### Finding the biaxial strain in the (0001) plane at which Y2Ge2Te5 (P-3m1) reaches a chosen minimum direct gap

This part asks at which biaxial strain in the (0001) plane the minimum direct gap of Y2Ge2Te5 (P-3m1) comes to 0.98 eV, with a tolerance of 0.01 eV. To answer this, calculations were run with rVV10 in the unnamed code. Calculations can only be carried out at the following settings: -1.5, -0.75, 0, +0.75 and +1.5 %.

Starting at −1.5 %, the calculated value is 1.03 eV. Since the first result was too high and it came from the setting at the very end of the range, the search had to move in the only direction left. This led to 0 %, which gave 0.91 eV.

A straight line through the last two runs reaches the target at about −0.87 %. The nearest setting available is −0.75 %, which gives 0.98 eV. This is within the tolerance of the target, so the search ends here.